On the thickness of a film with (11-20) faces required for a given minimum direct gap of MgZnCdO3 (P3m1)

At what thickness of a film with (11-20) faces does the minimum direct gap of MgZnCdO3 (P3m1) reach 0.976 eV, to within 0.020 eV? This question is addressed here by calculations with PBE in VASP. The set of settings at which calculations were possible is limited to 4.7, 6.3, 7.9 and 9.4 Å.

The starting point is 7.9 Å, for which the calculation returns 0.907 eV. The value lies below the target. To establish the direction in which to proceed, a second run is made at 4.7 Å, with the result 1.135 eV.

With the target bracketed by the runs at 4.7 Å and 7.9 Å, the next calculation is made at 6.3 Å, within that interval, yielding 0.980 eV. This value meets the target of 0.976 eV within the tolerance, so no further runs are required.

The following table gathers the runs described in this section, listed in the order in which they were performed.

| thickness (Å) | minimum direct gap (eV) |
|---|---|
| 7.9 | 0.907 |
| 4.7 | 1.135 |
| 6.3 | 0.980 |